The study seeks the pressure at which Ga4SbAsP2 (I-4) has a volume per atom of 22.63 Å³, within 0.07 Å³. We run PET-OMat-S in UPET 0.3.1 to find it. Runs are available at 0, 1.5, 3 and 4.5 GPa and at no other setting.

Our first run uses 0 GPa and returns 23.62 Å³.

It is known that pressure lowers the volume per atom. As the present result is too high, the search continues with 1.5 GPa and finds 23.08 Å³.

A straight line through the two latest points meets the target near 2.7 GPa. At 3 GPa, the closest available setting, we obtain 22.59 Å³.

This is within the tolerance, so the search ends.